Screening crystals that contain mercury by formation energy

This part looks for a crystal among 11 crystals that contain mercury whose formation energy is −0.2308 eV/atom, with a tolerance of 0.0200 eV/atom. Candidates are calculated one after the other with LDA, using SIESTA 5.4.2. Earlier calculations give the mean nearest-neighbour distance for every candidate, as shown in the following table.

| candidate | structure | mean nearest-neighbour distance (Å) |
|---|---|---|
| ZnCd2HgS4 | Pc | 2.41 |
| Mg5HgO6 | P-6m2 | 2.05 |
| HgPbS2 | R-3m | 2.78 |
| Hg4Te2SeS | P3m1 | 2.67 |
| Cu2HgSiS4 | Pmn2_1 | 2.22 |
| ZnHg2TeSe2 | Immm | 2.75 |
| Cd2HgSeS2 | P3m1 | 2.52 |
| ZnHgTeSe | R3m | 2.58 |
| Cd4HgS5 | Imm2 | 2.49 |
| Hg3Os4Si3 | C2/m | 2.52 |
| Zn5HgSe6 | Pm | 2.45 |

For crystals that contain mercury, previous calculations suggest that a larger mean nearest-neighbour distance usually goes together with a higher formation energy. The search made use of this trend. The first calculation is for Cu2HgSiS4 and gives −0.5503 eV/atom. The value is too low. The next choice is therefore ZnCd2HgS4, which has a larger mean nearest-neighbour distance of 2.41 Å, and its result is −0.6538 eV/atom. Here the rule of thumb fails, because the result for ZnCd2HgS4 moved away from the target. The mean nearest-neighbour distance alone does not decide the outcome, so the search continues. Since the result is below the target, a crystal with a larger mean nearest-neighbour distance is chosen next. This is Cd2HgSeS2, whose mean nearest-neighbour distance is 2.52 Å, and it gives −0.5299 eV/atom. The result lies below the target, so ZnHgTeSe is tried next, as its mean nearest-neighbour distance is larger (2.58 Å). It gives −0.2328 eV/atom. The search is complete: ZnHgTeSe gives −0.2328 eV/atom, after four runs in total.